Ni4Pt4Si5Ge3 (Pm) and strain along [010] under uniaxial stress: a step-by-step search for a wanted volume per atom

This search asks which strain along [010] under uniaxial stress gives Ni4Pt4Si5Ge3 (Pm) a volume per atom of 14.35 Å³, with a tolerance of 0.01 Å³. The answer comes from a series of calculations with PET-OMat-S in UPET. Only 0, +1.2, +2.4 and +3.6 % are available as settings for the runs, and any answer must be chosen from among them.

At +2.4 %, the starting point of the search, the result is 14.42 Å³.

With a value that is too high, we can use what physics tells us to pick the next setting. In this case stretching a crystal usually gives it more volume, which points toward 0 %, and that setting gives 14.35 Å³.

That result is close enough to the target, 14.35 Å³, and the search ends after two runs.